We now ask which of 13 crystals that contain tin has a band gap of 1.470 eV, within 0.100 eV, calculating the band gap for one candidate at a time with r2SCAN+D3(BJ)-ATM in the unnamed plane-wave code. Earlier calculations provide the formation energy for each of the candidates, and we collect these values in the table that follows.

```
candidate      structure  formation energy (eV/atom)
HfSiGeSnO8          Imm2                     -2.4954
Ba3Ti2SnO9          Cmmm                     -3.1383
Ba3Sn2Te7         I4/mmm                     -1.0130
ZnAg2SnS4         Pmn2_1                     -0.5380
ZnSn3O4             Fmm2                     -1.3393
ZrNb2SnS8           P3m1                     -1.2019
Zn4SiSnO8          F-43m                     -1.8904
SiGeSn2O8          I-4m2                     -2.0312
ThSn           CsCl type                     -0.4445
Sn3Se4S2            C2/m                     -0.4854
Cs2SnF6            Fm-3m                     -3.0212
SnSiO4           P-42_1m                     -2.3047
K2La2ZrSn3O12       I4mm                     -2.7055
```

For crystals that contain tin, earlier results suggest that the formation energy and the band gap tend to move in opposite directions: a higher formation energy mostly comes with a smaller band gap. This helps us choose among the candidates.

The search opens with Ba3Sn2Te7, whose calculated band gap is 0.000 eV. As the last result is too low, we pick Zn4SiSnO8, whose formation energy of -1.8904 eV/atom is lower, and find 2.081 eV. By a linear estimate from the last two results, the target should lie at a formation energy of about -1.6328 eV/atom. The candidate left that comes nearest is ZnSn3O4, with -1.3393 eV/atom, and its result is 1.502 eV. The result lies close enough to the target of 1.470 eV, and this crystal is therefore the one sought.